We look for the biaxial strain in the (010) plane at which the minimum direct gap of MgZn2CdO4 (Pm) reaches 2.31 eV within 0.01 eV, and answer this with HSE06@PBE calculations in GPAW. We use crystal structures that were relaxed beforehand with PBEsol. The available settings are -1, 0, +1 and +2 %, and no others.

Our first run uses 0 % and returns 2.42 eV. The result exceeds the target, but one run alone does not indicate the direction. A second run at +1 % gives 2.37 eV. The last two runs, joined by a straight line, point to about +2.2 %. At +2 %, the nearest available setting, the result is 2.31 eV. This lies within the tolerance of the target, so the search ends.